Finding the right share of Co replaced by Ru for a target volume per atom of LuCo3B2 (P6/mmm)

For LuCo3B2 (P6/mmm), which share of Co replaced by Ru brings the volume per atom to 12.3 Å³, give or take 0.1 Å³? We find out by running PBEsol in VASP. Calculations can be done at 0, 16.7, 50, 83.3 and 100 % and at no other settings.

We start at 0 % and get 10.3 Å³. We started at the edge of the range and landed too low. From here the search can only go one way, so we try 16.7 %. This gives 10.7 Å³. Drawing a straight line through the last two results, we expect the target at about 84 %. At 83.3 %, the nearest setting we can use, the result is 12.3 Å³. That is within the tolerance, so the search ends here after three runs.